At which biaxial strain in the (001) plane does the minimum direct gap of Sr2LaNbO6 (Pmm2) come to 2.834 eV, within 0.020 eV? We answer this with PBEsol calculations in the unnamed plane-wave code. Calculations can be run at -3, -1.5, 0, +1.5 and +3 % and at no other settings.

Starting at +1.5 % gives 2.571 eV. Too low. One point gives no direction, so the second run is at −1.5 %, giving 2.760 eV. By a straight line through the last two points, the target lies near −2.7 %. At −3 %, the closest available, the result is 2.833 eV. This is within tolerance of the target, so the search ends.